### Setting the volume per atom of TiO2 (anatase) by varying the pressure

At which pressure does the volume per atom of TiO2 (anatase) reach 11.10 Å³, within 0.03 Å³? Calculations with PBEsol in the unnamed plane-wave code answer this. Runs can only be done at -2, -1, 0, 0.9, 2.1, 4.5, 9, 15, 22.5 and 30 GPa. Nothing in between is available.

The search begins at 0 GPa, with a result of 11.31 Å³.

So far the result is too high. It is known that pressure lowers the volume per atom. This points to 9 GPa as the next setting, and it gives 10.79 Å³.

A straight line through the two latest runs crosses the target at about 3.63 GPa. The run at 4.5 GPa, nearest to this, gives 11.04 Å³.

The runs at 0 GPa and 4.5 GPa fall on either side of the target. A run at 2.1 GPa, between the two, yields 11.18 Å³.

The search ends without a setting inside the tolerance. 11.10 Å³ falls between the results for 2.1 GPa and 4.5 GPa. Closest: 4.5 GPa, with 11.04 Å³. Interpolating linearly between the two gives roughly 3.47 GPa.